This search covers 13 crystals of four elements. The goal is a formation energy of -3.18 eV/atom, within 0.10 eV/atom. Each candidate is calculated in turn with PW91 in SIESTA 5.4.2. Each candidate has a known volume per atom from previous calculations. The table shows these values.

| candidate | volume per atom (Å³) |
|---|---|
| ZrHfV4N6 (C2/m) | 10.061 |
| BaSrTi2O6 (I4mm) | 12.815 |
| InAgPt3O8 (R3m) | 13.309 |
| GaInSbAs (R3m) | 30.203 |
| Ni2Pd2SiGe3 (Pm) | 14.960 |
| ZrHfNb4N6 (C2/m) | 11.348 |
| MgCd4Te2Se3 (R3m) | 31.838 |
| Li4H3IO3 (P2_1/m) | 13.908 |
| Ba2LaTi3O8 (P4/mmm) | 13.578 |
| Ti3Ir3Si2Ge (P-6) | 15.050 |
| LaNbCoAu (Amm2) | 21.221 |
| TiTaCN (R3m) | 10.566 |
| Zn2HgSn3P6 (P-4m2) | 24.627 |

Candidates are chosen with one trend in mind. In earlier results for crystals of four elements, those with a larger volume per atom mostly show a higher formation energy.

The first candidate is BaSrTi2O6. Its formation energy comes out as -3.29 eV/atom. The value falls short of the target. The search moves to a larger volume per atom. Ba2LaTi3O8 has 13.578 Å³ and gives -3.19 eV/atom. This crystal reaches -3.18 eV/atom within the tolerance. The search stops here.